Let me now determine at which biaxial strain in the (111) plane the strain normal to the plane of Li2O (antifluorite) equals -0.401 % to within 0.090 %. I calculate it with PET-MAD-S 1.6, running UPET 0.3.1. My calculations are limited to the following settings: -2, -1, +1 and +2 %.

I begin at +2 %, which gives -0.875 %. The current result is too low. I use the fact that a crystal that is stretched in a plane usually gets thinner across it, so -1 % is the natural next step. It gives 0.409 %. If the value changed linearly, the target would be reached at about +0.9 %. The closest available setting is +1 %. It gives -0.372 %. This is near enough to -0.401 %, and the search is finished.